How to set the pressure so that ScNi2 (cubic Laves) reaches a chosen volume per atom

To find the pressure that brings the volume per atom of ScNi2 (cubic Laves) to 12.53 Å³ (within 0.03 Å³), I ran a series of LDA calculations with GPAW. The choice is limited to 0, 2.5, 5 and 10 GPa, so any answer has to be one of those.

At 5 GPa the result is 12.36 Å³. At this point the result is too low. The physics helps here: pressure lowers the volume per atom. So 0 GPa is the sensible next step, and it returns 12.70 Å³.

The linear estimate through the last two runs is about 2.5 GPa. Running the nearest setting, 2.5 GPa, gives 12.52 Å³. That is within the tolerance, so the search stops here.